## Determination of the pressure that yields a target lattice parameter b in Al3B5N8 (Pmm2)

This study seeks the pressure that brings the lattice parameter b of Al3B5N8 (Pmm2) to 6.1267 Å, within 0.0200 Å, by means of rev-vdW-DF2 calculations with Quantum ESPRESSO. Calculations could be carried out only at 0, 1, 2 and 3 GPa.

An initial calculation at 0 GPa yields 6.2964 Å. The value obtained so far is too high. Since pressure usually shortens the lattice parameters, the next run used 2 GPa, which gave 6.0156 Å.

The straight line through the preceding two runs meets the target at roughly 1.2 GPa. At the nearest available setting, 1 GPa, the result is 6.1400 Å. With this result inside the tolerance, the search is complete after three runs in total.